**Substitution energy across point defects in crystals that contain nitrogen: finding a suitable candidate**

Using PET-OMAD-S+D3(BJ) in UPET 0.3.1, we calculate the substitution energy of 9 point defects in crystals that contain nitrogen one by one until we find a value within 0.10 eV of -3.45 eV.

Earlier calculations give the following values of change in volume per atom for the candidates:

| candidate | crystal structure | defect | change in volume (%) |
|---|---|---|---|
| Ga4AsN3 | P-43m | Pb-doped, cell of 32 atoms | 2.75 |
| YN | rock salt | Hf-doped, cell of 32 atoms | -1.83 |
| InAlN2 | P3m1 | Si-doped, cell of 36 atoms | -3.16 |
| ZnGaNO | Pca2_1 | Ge-doped, cell of 32 atoms | 0.15 |
| Sc4In3N7 | C2/m | Cd-doped, cell of 28 atoms | 0.37 |
| Al2GaN3 | P3m1 | In-doped, cell of 48 atoms | 1.46 |
| Y3Sc2InN6 | P3m1 | Hf-doped, cell of 36 atoms | -1.20 |
| Y2AlGaN4 | P2/m | Pb-doped, cell of 32 atoms | 2.90 |
| GaAgBrN | R3m | Ge-doped, cell of 28 atoms | -0.07 |

For point defects in crystals that contain nitrogen, previous results indicate that the substitution energy mostly rises with the change in volume per atom: a larger change in volume per atom tends to mean a higher substitution energy. The choice of candidate follows this trend.

The calculation for Cd-doped Sc4In3N7, our first candidate, returns 1.34 eV.

To bring the value down toward the target, we try a smaller change in volume per atom. Si-doped InAlN2, at -3.16 %, gives -3.45 eV.

This crystal falls within the tolerance of the target, so the search ends with it.